Here the task is to find, among 15 crystals that contain hafnium, a crystal with a maximum zone-centre phonon frequency without LO shift of 381.6 cm⁻¹, within 20.0 cm⁻¹. The maximum zone-centre phonon frequency without LO shift is calculated in SevenNet with SevenNet-0, candidate by candidate.

The mean nearest-neighbour distance of every candidate is known from previous calculations and is collected in the following table.

```
candidate     structure  mean nearest-neighbour distance (Å)
Hf2TaC3          I4/mmm                               2.2716
Hf3CoPd2Ge3        Amm2                               2.5652
Sr2HfO4          I4/mmm                               2.1731
Hf2TiNbO8            P1                               2.0417
Zr3HfS8           P-4m2                               2.5871
HfSiSe4           P-4m2                               2.5632
HfVSi4             Amm2                               2.5432
ZrHfCo4Ni4         Cmmm                               2.4048
Hf2Nb2C3         I4/mmm                               2.2367
Hf2Nb2SiN5         Immm                               2.1229
HfNbPb2O6         Fm-3m                               2.2226
Hf2Ru3N5         I4/mmm                               2.0791
Zr2HfSiO8          Pmm2                               2.0058
Hf3Co4Ni2Si6       F222                               2.3682
Hf5CN4             R-3m                               2.2645
```

Among crystals that contain hafnium, a larger mean nearest-neighbour distance has mostly gone together with a lower maximum zone-centre phonon frequency without LO shift in earlier results, and the choice of candidates follows this trend. Hf3Co4Ni2Si6 is taken first, with a result of 485.3 cm⁻¹. The value exceeds the target, so the search moves to a larger mean nearest-neighbour distance, taking HfVSi4 (2.5432 Å). Its result is 386.2 cm⁻¹. It is thus the crystal that was looked for.